Out of 11 films with (10-10) faces, the goal is one with a surface energy of 2.186 J/m², within 0.100 J/m². Candidates are calculated one after another with PBEsol in GPAW 26.7.0. Here are the mean nearest-neighbour distances of the candidates, taken from calculations done before:

| candidate | crystal structure | film | mean nearest-neighbour distance (Å) |
|---|---|---|---|
| Ti(10-10) | hcp | 5.0 Å | 2.725 |
| Sn3Te2Se(10-10) | P-3m1 | 11.4 Å | 2.927 |
| PtPb(10-10) | NiAs type | 14.9 Å | 2.759 |
| Hf2TiC3(10-10) | P-3m1 | 11.1 Å | 2.147 |
| NbW2(10-10) | P-3m1 | 15.6 Å | 2.668 |
| GeTe(10-10) | NiAs type | 7.4 Å | 2.780 |
| HfAl2(10-10) | P6_3/mmc | 4.5 Å | 2.693 |
| CsRbCl2(10-10) | P-3m1 | 8.0 Å | 3.198 |
| PdBi(10-10) | NiAs type | 3.7 Å | 2.749 |
| Cd(10-10) | hcp | 12.7 Å | 2.926 |
| NiTe(10-10) | NiAs type | 6.9 Å | 2.541 |

What helps in picking candidates is that, for films with (10-10) faces, earlier results mostly pair a larger mean nearest-neighbour distance with a lower surface energy.

For Cd(10-10), the first one tried, the surface energy is 0.564 J/m².

We are below the target, so I chose NbW2(10-10), which has a smaller mean nearest-neighbour distance (2.668 Å). The calculation gives 3.652 J/m².

Drawing a straight line through the last two points, the target sits near a mean nearest-neighbour distance of 2.790 Å. The closest remaining crystal is GeTe(10-10), at 2.780 Å, which gives 0.298 J/m².

The linear estimate through the last two runs is a mean nearest-neighbour distance near 2.717 Å. The best match left is Ti(10-10), with 2.725 Å, giving 2.233 J/m².

So this crystal is the one, found after four runs.